Step by step: choosing the pressure for a wanted lattice parameter c in AlIn2SbAs2 (P3m1)

The task: find the pressure at which AlIn2SbAs2 (P3m1) has a lattice parameter c of 10.5635 Å, give or take 0.0080 Å. Calculations with r2SCAN, run in VASP 6.6.1, will answer it. For this question, the allowed settings are 0, 1, 2 and 3 GPa. A run at any other setting is not possible.

Our first try is at 0 GPa, and it gives 10.6720 Å. So far the value is too high. Since pressure usually shortens the lattice parameters, the next setting should lie on the side this points to, so we try 2 GPa. It gives 10.5587 Å. That is within the tolerance of the target, so the search is finished.